Objective: identify which of 12 crystals of space group Pnnm has a transverse speed of sound of 3.35 km/s, within 0.06 km/s. The transverse speed of sound is calculated for one candidate at a time with PET-MAD-S 1.6 in UPET.

Table: volume per atom of each candidate, taken from earlier calculations.

| candidate | volume per atom (Å³) |
|---|---|
| RuMoN2 | 9.855 |
| RuAs2 | 16.922 |
| FeTe2 | 21.182 |
| RuP2 | 14.642 |
| FeSe2 | 16.539 |
| Pd2Si | 14.839 |
| RuSb2 | 21.558 |
| OsAs2 | 17.228 |
| Zn2C | 12.360 |
| VMoN2 | 9.391 |
| Mg3Al2S6 | 20.371 |
| TiMoN2 | 9.939 |

Selection rule, valid for crystals of space group Pnnm: a larger volume per atom mostly indicates a lower transverse speed of sound, according to earlier results.

The first candidate is TiMoN2. Its transverse speed of sound is 4.65 km/s. The value is too high. RuAs2, with its larger volume per atom of 16.922 Å³, is calculated next and yields 3.76 km/s. Linear estimate: target at volume per atom ≈ 20.139 Å³. Nearest remaining candidate: Mg3Al2S6, volume per atom 20.371 Å³. Result: 3.34 km/s. The result agrees with the target of 3.35 km/s within the tolerance. This crystal is therefore the one sought, found after three runs.